### Search among crystals that contain bismuth by band gap

Sought is the one among 13 crystals that contain bismuth whose band gap equals 2.09 eV within 0.10 eV. Each candidate is calculated in turn with r2SCAN using VASP 6.6.1. Before these calculations, all structures had been relaxed with PBEsol. Already available for all candidates is the mean atomic mass, listed here.

| candidate | mean atomic mass (u) |
|---|---|
| Li2NbBiSe6 (R-3) | 79.0 |
| NiSnBi2O6 (R3) | 69.1 |
| PrBi2BrO4 (P4/mmm) | 87.8 |
| NiSiBi2O6 (R3) | 60.1 |
| ZnPbBi2O6 (R3) | 78.7 |
| BaSrNiBiO6 (F-43m) | 58.9 |
| KTi2BiO6 (I-42m) | 44.0 |
| LaSc2BiO6 (Pmm2) | 53.4 |
| Ga3InBiAs3 (Amm2) | 94.7 |
| Ga2Au4Sn4BiSb (P-42m) | 144.4 |
| LaFeBi2O6 (R3) | 70.9 |
| Fe6SnBi (P-6m2) | 82.8 |
| Cs3BiSbBr9 (P3m1) | 103.5 |

In earlier results for crystals that contain bismuth, those with a higher mean atomic mass were mostly the ones with a smaller band gap. This is used to pick the next candidate.

1. The first candidate is Ga3InBiAs3, with a band gap of 0.00 eV.
2. Too low. Moving to a lower mean atomic mass, the next choice is LaSc2BiO6 (53.4 u), which yields 3.46 eV.
3. According to a straight line through the last two results, the target corresponds to a mean atomic mass near 69.8 u. NiSnBi2O6, whose mean atomic mass of 69.1 u is closest among those left, yields 2.17 eV.

That is close enough to 2.09 eV, so the search stops after three runs.